Among 9 films with (11-20) faces, the aim is to find one with an ionisation energy of 4.650 eV, within 0.080 eV, calculating one candidate at a time with PBEsol in CP2K. All calculations start from structures relaxed earlier with LDA. For each candidate, the band gap is already known from earlier calculations and is given in the following table.

```
candidate          crystal structure   film  band gap (eV)
Al2Ga2As3P(11-20)                R3m  9.8 Å            0.7
LiNbO3(11-20)                    R3c  7.6 Å            2.7
YScAlN3(11-20)                  P3m1  9.5 Å            0.9
Sr2CaF6(11-20)                 P-3m1  7.9 Å            5.9
InGaZnO4(11-20)                  R3m  6.6 Å            1.6
AlGa4P5(11-20)                   R3m  7.6 Å            1.1
Al3GaAsP3(11-20)                 R3m  5.8 Å            0.3
InBP2(11-20)                     R3m  7.2 Å            0.5
Pb3TeSeS(11-20)                 P3m1  4.3 Å            1.5
```

Among films with (11-20) faces, a larger band gap has mostly gone with a higher ionisation energy in earlier results, and the choice of candidates follows this.

First, YScAlN3(11-20) is calculated, giving an ionisation energy of 3.158 eV. Since the value is too low, a crystal with a larger band gap is chosen next. This is LiNbO3(11-20), with 2.7 eV, and it gives 7.304 eV. Drawing a straight line through the last two results places the target near a band gap of 1.5 eV. The closest remaining candidate is Pb3TeSeS(11-20), with 1.5 eV, which yields 4.692 eV. This meets the target: Pb3TeSeS(11-20) gives 4.692 eV, reached after three runs.